The aim is to identify, among 11 point defects in crystals that contain tin, one with a change in volume per atom of -9.54 % within 0.40 %. The candidates are calculated one after the other with GFN1-xTB in tblite 0.8.0.

Earlier calculations provide the distance to the site's neighbours for every candidate. These values are collected in the following table.

| candidate | crystal structure | defect | mean distance to neighbours (Å) |
|---|---|---|---|
| Si2GeSn | P3m1 | 12.5% Ga | 2.55 |
| Ge5Sn | C2/m | 25% As | 2.55 |
| Si5Ge5SnC | Pm | Sb-doped, cell of 24 atoms | 2.64 |
| Si3Ge5Sn3C | P3m1 | P-doped, cell of 36 atoms | 2.44 |
| Si3Ge3Sn4 | Imm2 | 12.5% Al | 2.51 |
| Si4Ge3Sn5 | P3m1 | 20% Sb | 2.75 |
| Si3Ge2Sn | P3m1 | Al-doped, cell of 24 atoms | 2.50 |
| Si3Sn | P3m1 | Bi-doped, cell of 36 atoms | 2.67 |
| Si5Ge6Sn | P3m1 | 16.7% C | 2.22 |
| Ge11Sn | P3m1 | Bi-doped, cell of 48 atoms | 2.71 |
| SiGe4Sn3 | P-43m | 12.5% P | 2.53 |

For point defects in crystals that contain tin, a larger distance to the site's neighbours has mostly been found to go with a larger change in volume per atom in earlier results, and the choice of the next candidate is guided accordingly.

1. For the first candidate, Si2GeSn with 12.5% Ga, the calculation gives 1.22 %.
2. The value is too high. The next candidate is therefore Si5Ge6Sn with 16.7% C, whose distance to the site's neighbours is smaller, at 2.22 Å, and for which -9.52 % is obtained.

With this, the crystal that was sought has been found.